**Finding the biaxial strain in the (001) plane that gives Ti3Sb (Pm-3n) a chosen density**

For Ti3Sb (Pm-3n), the question is which biaxial strain in the (001) plane gives a density of 6.38 g/cm³ within 0.01 g/cm³. It is answered with PET-OMat-S calculations, run in UPET 0.3.1. Runs are possible at -2.4, -1.6, -0.8 and 0 %, and not at any setting in between.

The search starts at −0.8 %, with a result of 6.26 g/cm³.

Here the value is too low, and stretching a crystal usually lowers its density. This points to −1.6 % as the next setting, which yields 6.32 g/cm³.

Following a straight line through the last two runs, the target lies near −2.40 %. The next run uses −2.4 %, the nearest setting, and gives 6.38 g/cm³.

Since this falls within the tolerance, the search is complete after three runs.